We want to find the biaxial strain in the (100) plane that brings the strain normal to the plane of Al2Cu (I4/mcm) to 0.83 %, within 0.20 %. The strain normal to the plane is calculated with PBEsol, using the unnamed plane-wave code. Runs are possible at -2.4, -1.2, +1.2 and +2.4 % and at no other setting.

At +1.2 %, the first calculation gives -0.89 %.

The value so far is too low. Since a crystal that is stretched in a plane usually gets thinner across it, the next run moves to -1.2 %, which gives 0.80 %. With this result inside the tolerance, the search for 0.83 % is complete after two runs.